The target is a mean nearest-neighbour distance of 2.103 Å for Mg3Zn2O5 (R-3m). A deviation of up to 0.001 Å is acceptable. We change the strain along [0001] under uniaxial stress and calculate with PBEsol in the unnamed code. Keep in mind that only a few settings are available. They are -3, -1.5, 0, +1.5 and +3 %.

First we try 0 %. We obtain 2.109 Å. The current value is too high. Here the physics helps, since stretching a crystal usually moves its atoms apart. The next setting is therefore -1.5 %. It gives 2.103 Å. This result is within the tolerance. No more runs are needed.